At which biaxial strain in the (001) plane does the density of CrMo2N3 (Cmc2_1) come to 8.48 g/cm³, within 0.02 g/cm³? We answer this with calculations using PBEsol in the unnamed code. The setup permits runs at -1.2, 0, +1.2 and +2.4 %. No intermediate or further settings enter the calculation.

We begin with a run at 0 %. It gives 8.60 g/cm³.

So far the value is too high. We know that stretching a crystal usually lowers its density. The next run therefore uses +1.2 % and returns 8.47 g/cm³.

With this result inside the tolerance around the target of 8.48 g/cm³, the search concludes after two runs.